Here we look for a crystal with a maximum zone-centre phonon frequency without LO shift of 562.55 cm⁻¹, within 20.00 cm⁻¹, among 10 crystals that contain chromium. One candidate at a time is calculated with PET-OMat-S using UPET. The table below collects the bulk modulus for all candidates, known from earlier calculations.

\begin{tabular}{lrr}
\hline
candidate & structure & bulk modulus (GPa) \\
\hline
NbCrMo2N4 & P2/m & 302.1 \\
TiCr2Mo & Heusler & 200.8 \\
TaCr5N6 & Cm & 336.0 \\
Mn2CrNi3P3 & Amm2 & 142.2 \\
Nb4CrN5 & I4/mmm & 277.2 \\
CrNiB8 & P2/m & 248.3 \\
CrMoCN & P-6m2 & 344.2 \\
Nb3CrN4 & Imm2 & 289.2 \\
Sc2CrFeO6 & R3 & 174.1 \\
Ti2CrPt & Heusler & 182.2 \\
\hline
\end{tabular}

Among crystals that contain chromium, those with a higher bulk modulus have mostly shown a higher maximum zone-centre phonon frequency without LO shift in earlier results. That rule guides the choice here.

The first candidate is CrMoCN, and its maximum zone-centre phonon frequency without LO shift comes out as 712.91 cm⁻¹. Because the result is too high, we choose NbCrMo2N4, whose bulk modulus of 302.1 GPa is lower. Its result is 622.80 cm⁻¹. From the last two results, a linear estimate points to a bulk modulus of roughly 274.0 GPa. We try Nb4CrN5, whose bulk modulus of 277.2 GPa is nearest, and obtain 568.00 cm⁻¹. This crystal matches the target, which ends the search after three runs.